Controlling the density of HgO (P3_221) with the biaxial strain in the (0001) plane

Our aim is a density of 10.624 g/cm³ for HgO (P3_221), within 0.020 g/cm³, by choosing the biaxial strain in the (0001) plane. We find the right setting through MACE-MPA-0+D3(BJ) calculations done with MACE. For this question, results are available only for -1.5, -0.75, 0, +0.75 and +1.5 %.

We begin at −0.75 %, which gives 10.770 g/cm³.

We know that stretching a crystal usually lowers its density. With the current value too high, this points to 0 % as the next setting, and the run there gives 10.677 g/cm³.

By a linear estimate through the last two runs, the target lies near +0.43 %. The run at +0.75 %, the nearest available setting, gives 10.582 g/cm³.

Since the neighbouring settings 0 % and +0.75 % give results on either side of the target of 10.624 g/cm³, and both fall outside the tolerance, the search cannot succeed with the settings available. The nearer result belongs to +0.75 %, at 10.582 g/cm³. Linear interpolation between the two suggests a setting of about +0.42 %.